In this protocol the c-axis phonon-limited resistivity at 300 K of 14 crystals of two elements is calculated one crystal after the other with r2SCAN in the unnamed code until one of them reaches 17.42 μΩ cm within 3.00 μΩ cm. The starting point is the Fermi velocity of the candidates, taken from earlier calculations and given in the following table.

| candidate | mean Fermi velocity (×10⁵ m/s) |
|---|---|
| WSi (WC type) | 5.167 |
| HfS (NiAs type) | 5.261 |
| CoW (P4/mmm) | 6.029 |
| Au3Pd (I4/mmm) | 9.882 |
| CdPd (WC type) | 8.650 |
| TaRe2 (CdI2 type) | 6.376 |
| NbAu3 (P4/mmm) | 6.282 |
| CuRu (WC type) | 3.723 |
| TiAg (P-3m1) | 2.343 |
| TiAl (WC type) | 3.143 |
| TiAl (NiAs type) | 3.236 |
| MoC (WC type) | 5.847 |
| Ta3In (P4/mmm) | 4.021 |
| NbRe2 (I4/mmm) | 6.542 |

The choice of candidate follows a trend seen in earlier results for crystals of two elements: where the Fermi velocity is higher, the c-axis phonon-limited resistivity at 300 K is mostly lower. The first candidate is TiAl (WC type), for which the c-axis phonon-limited resistivity at 300 K comes out as 68.47 μΩ cm. Since the result lies above the target, we turn to a crystal with a higher Fermi velocity, namely NbRe2 at 6.542 ×10⁵ m/s. It gives 18.04 μΩ cm. Since the value falls inside the tolerance, the search ends here with this crystal as the one sought.